Target formation energy: a search among crystals that contain lead

The aim is to find, among 15 crystals that contain lead, one with a formation energy of -1.5754 eV/atom within 0.1000 eV/atom. Candidates are calculated one by one using r2SCAN in VASP. Values of mean nearest-neighbour distance from earlier calculations are available for all candidates:

```
candidate	structure	mean nearest-neighbour distance (Å)
GePbH2O4	I-42d	1.45
SrPbO3	P6_3mc	2.24
Cs3CdPb2F9	P-3m1	2.51
CsPbIF2	P4/mmm	2.86
Cd7Pb	P4/mmm	3.13
Ta3Ge2PbC2	Cmm2	2.26
BaTi2PbO6	P4mm	2.04
CuPbSe2	P4/mmm	2.79
ZnPbSbAs	I2_12_12_1	2.59
MgPb3Se4	Pm-3m	3.03
MgSnPbSe3	P3m1	2.91
Sn3PbSe2S2	P4/mmm	2.98
TiRuPb4O8	Cmmm	2.13
ZrHf2Pb3O9	P4/mmm	2.23
Pb3TeSe2	C2/c	3.10
```

The choice of candidate is guided by earlier results for crystals that contain lead: in these, the mean nearest-neighbour distance and formation energy mostly rise together, so a larger mean nearest-neighbour distance points to a higher formation energy.

The search starts with BaTi2PbO6. Its formation energy comes out at -2.9973 eV/atom. Since the value is too low, ZnPbSbAs is tried next because of its larger mean nearest-neighbour distance of 2.59 Å. Its result is -0.0594 eV/atom. Linear estimate for the mean nearest-neighbour distance at the target: about 2.31 Å. Nearest remaining candidate: Ta3Ge2PbC2, at 2.26 Å, giving 0.4349 eV/atom. Unexpectedly, Ta3Ge2PbC2 moves the result away from the target, indicating that more than the mean nearest-neighbour distance is at work. Further candidates are therefore calculated. Since the value is too high, TiRuPb4O8 is tried next because of its smaller mean nearest-neighbour distance of 2.13 Å. Its result is -1.6347 eV/atom. That matches the target within the tolerance, and the search stops.